At which strain along [110] under uniaxial stress does the minimum direct gap of CaTiO3 (I4/mcm) come to 2.25 eV, within 0.01 eV? This is determined from PBEsol calculations carried out in SIESTA. Prior to these calculations, all structures were relaxed with HSE06. Only the settings -1.5, -0.75, 0, +0.75 and +1.5 % are accessible to the calculations.

The initial run is made at 0 % and yields 2.30 eV.

As the result is too high and its dependence on the setting is not yet known, a second run follows at +0.75 %, which yields 2.27 eV.

A linear estimate from the last two runs gives about +1.25 %. Since +1.5 % is the nearest available setting, it is used next, yielding 2.25 eV.

With this result inside the tolerance, the search ends.